**Matching a wanted formation energy among crystals of space group I-42m**

Using PBE in CP2K, I searched 10 crystals of space group I-42m for a formation energy of -0.4017 eV/atom, within 0.1000 eV/atom, one calculation at a time. Before choosing, it helps to look at the volume per atom of the candidates, which earlier calculations have already supplied. The table below gathers them.

```
candidate   volume per atom (Å³)
KLaTi2O6                   12.16
Cs3NbO8                    20.49
Zr2GeSnO8                  11.44
Al4SbAs2P                  24.40
Zr3TiO8                    11.38
Zr2HfTiSe8                 24.07
Zr2HfSnO8                  11.64
Li3SbTe4                   32.33
CsYSn2O6                   14.33
In4SbAs2P                  30.63
```

Among crystals of space group I-42m, earlier results suggest that a larger volume per atom mostly goes with a higher formation energy. That gave me a way to choose.

1. I began with Zr2HfTiSe8 and got -1.0224 eV/atom.
2. Falling short of the target, I turned to a crystal with a larger volume per atom, In4SbAs2P at 30.63 Å³. It gives -0.2141 eV/atom.
3. The value is too high, so the next candidate has a smaller volume per atom: Al4SbAs2P, at 24.40 Å³, giving -0.4463 eV/atom.

So this is the crystal the search was meant to find.